So here's the problem: of 14 crystals of space group C2/m, which one has a mean nearest-neighbour distance of 2.442 Å, to within 0.030 Å? We'll compute the mean nearest-neighbour distance one candidate at a time, with PBEsol in VASP 6.6.1.

The mean atomic mass of every candidate is known in advance, so here it is.

```
candidate	mean atomic mass (u)
PdPtTe4	135.32
Al2NiRh	53.89
VW2Si6	65.24
SiGe3O8	31.16
Al4CuRu	45.42
TaNbAl6	54.47
Ni4Pd	68.24
Ni3Sb4	94.73
Ca2LuRuO6	45.22
Co2NiIrSi8	49.45
Y3Ga2N5	47.62
Ba3SrLi4P4	54.27
ZrV3O8	31.00
AlNi	42.84
```

The choice is guided by earlier results for crystals of space group C2/m, in which a higher mean atomic mass mostly came with a larger mean nearest-neighbour distance.

Let's begin with Ca2LuRuO6. Its mean nearest-neighbour distance is 2.045 Å.

Since that's too low, we look for a higher mean atomic mass. For Ni3Sb4 the mean atomic mass is 94.73 u, and the result is 2.579 Å.

The value is above the target, so we move to Ni4Pd, with its lower mean atomic mass of 68.24 u. It gives 2.441 Å.

That is within the tolerance, so this crystal is the one we were looking for, found after three runs.